To find the biaxial strain in the (0001) plane that brings the mean nearest-neighbour distance of SrCu5 (P6/mmm) to 2.6239 Å, within a tolerance of 0.0005 Å, a sequence of PBE calculations was run with VASP 6.6.1. Calculations are available only at 0, +1.5, +3 and +4.5 %, so the answer has to be drawn from these settings.

Starting at 0 %, one obtains 2.6189 Å.

The result so far was too low, and since stretching a crystal usually moves its atoms apart, the next run used +1.5 %, which gave 2.6229 Å.

The last step did not go far enough, so the search advances to +3 %, obtaining 2.6252 Å.

The target of 2.6239 Å falls between the results for +1.5 % and +3 %, two neighbouring settings, and since neither is within the tolerance, the search concluded without a match. The closest result is that of +1.5 %, at 2.6229 Å, while a straight line between the two points meets the target at about +2.2 %.